We determine, with PBEsol calculations in the unnamed plane-wave code, the pressure that brings the lattice parameter a of AlAgSe2 (I-42d) to 5.91 Å within 0.01 Å. The available settings are limited to 0, 0.5, 1, 1.5 and 2 GPa.

A first calculation at 1.5 GPa gives 5.87 Å. It is known that pressure usually shortens the lattice parameters. With the value so far too low, the search moves to 0.5 GPa, which yields 5.89 Å. From a linear estimate through the last two points, the target lies at about -0.50 GPa. The run at the nearest available setting, 0 GPa, gives 5.91 Å. The result lies within the tolerance, so the search stops here.